For TiSe2 (CdI2 type) we search for the biaxial strain in the (0001) plane that gives a maximum zone-centre phonon frequency without LO shift of 298.8 cm⁻¹ within 1.0 cm⁻¹. Each run is a rev-vdW-DF2 calculation in VASP 6.6.1. Runs are possible only at -1.6, -0.8, 0, +0.8 and +1.6 %.

Starting point: +1.6 %, which gives 287.1 cm⁻¹. With the first run at an end of the range and its value too low, there is just one side left to search. Next in line is 0 %, giving 298.3 cm⁻¹. This is within the tolerance, and the search is complete after two runs.